For WSb2O6 (Aea2), we want a band gap of 0.88 eV (within 0.02 eV) and ask which biaxial strain in the (010) plane gives it. Calculations with PBEsol in CP2K 2026.2 were used to find out. Our choice was restricted to the settings we could actually run, which were -2, -1, 0, +1 and +2 %.

At 0 %, the result is 1.05 eV. This is higher than we want, and we need a second point to see which way to go. At +1 % we get 1.14 eV. The linear estimate from the last two runs is about -1.9 %. We used -2 %, the nearest available setting, which gives 0.87 eV. This meets the target of 0.88 eV within the tolerance, which ends the search.